The pressure is varied until the lattice parameter a of Ge2CO6 (C222) comes to 4.8848 Å, within 0.0100 Å. The runs use r2SCAN in the unnamed plane-wave code. The search is limited to the settings 0, 2.5, 5 and 7.5 GPa, since runs are possible there and nowhere else.

The first setting is 0 GPa, and it gives 5.0314 Å.

So far the result is too high. It is known that pressure usually shortens the lattice parameters. This points to 5 GPa as the next setting, which gives 4.8793 Å. This is within the tolerance. The search is complete.